Finding the biaxial strain in the (001) plane that gives Hf5Se4S6 (Cm) a target minimum direct gap

The aim was a minimum direct gap of 0.641 eV for Hf5Se4S6 (Cm), to within 0.010 eV, by adjusting the biaxial strain in the (001) plane. The calculations used rev-vdW-DF2 in CP2K. The crystal structures had been relaxed with PBE+D3(BJ) before these calculations. No settings other than -3, -2, -1 and 0 % can be used for the runs.

At 0 %, the calculation gives 0.713 eV. An extreme setting was used first, and the value it produced is too high. The remaining options are all on one side, so the next run is at -1 %, with the result 0.707 eV. That moved toward the target without reaching it. Continuing in the same direction to -2 % gave 0.635 eV. This lies within the tolerance, so the search ends here.